**A target transverse strain for Ba2PCl (R-3m) and the strain along [11-20] under uniaxial stress that yields it**

The task is to find the strain along [11-20] under uniaxial stress at which Ba2PCl (R-3m) has a transverse strain of 0.501 %. A deviation of 0.050 % is allowed. Each run uses PBEsol in VASP. The runs are limited to -1.6, -0.8, +0.8 and +1.6 %.

We start at +1.6 %. The result is -0.511 %. Our value is too low. It is known that a crystal that is stretched in one direction usually shrinks across it. This points to +0.8 % as the next setting. With +0.8 %, the value is -0.255 %. A linear estimate from the last two runs points to about -1.56 %. We take the nearest setting, -1.6 %. The result is 0.522 %. The result agrees with 0.501 % within the tolerance. The search ends after three runs.